**HfSnO4 (Cmmm) and its minimum direct gap: a scan of strain along [010] under uniaxial stress**

Runs with PBE in FLEUR are used to determine the strain along [010] under uniaxial stress at which HfSnO4 (Cmmm) has a minimum direct gap of 2.402 eV, within 0.006 eV. All structures used here had previously been relaxed with PBEsol. Calculations are available only at -2, -1, 0, +1 and +2 %.

Starting at +1 %, the result is 2.391 eV. The value is below the target. One run alone does not indicate the direction, so a second is made at -1 %, giving 2.445 eV. The target lies between the results at -1 % and +1 %, so the next run is at 0 %, between the two. It gives 2.420 eV. No setting meets the tolerance. The target of 2.402 eV lies between the results for the neighbouring settings 0 % and +1 %, but neither is close enough. The nearer is +1 %, with 2.391 eV, and a straight line between the two results reaches the target at about +0.6 %.